The aim is to find, among 8 crystals that contain bismuth, a crystal whose elastic constant C12 comes to 39.75 GPa within 1.00 GPa. The elastic constant C12 of one candidate at a time is calculated with MACE-MPA-0 in MACE. Earlier calculations supply the mean nearest-neighbour distance of the candidates, and the table below gathers these values.

```
candidate	mean nearest-neighbour distance (Å)
Li4InAg2Bi (R3m)	2.85
Al4Bi3AsO12 (R3m)	1.92
RbBiTe2 (P6_3/mmc)	3.32
TiMnBiAs (P3m1)	2.64
Rb6BiAs (P4/mmm)	3.78
Lu2BiAs (R-3m)	2.93
AlGaBi2 (P3m1)	2.77
NaLuBiI (P4/mmm)	3.11
```

Earlier results for crystals that contain bismuth show that those with a larger mean nearest-neighbour distance mostly have a lower elastic constant C12, and this guided the choice of candidates. A first calculation, for Al4Bi3AsO12, returns 95.23 GPa. Since the value lies above the target, the search moves to a larger mean nearest-neighbour distance and takes NaLuBiI (3.11 Å), which yields 39.35 GPa. This crystal is the one that was looked for, and the search stopped here.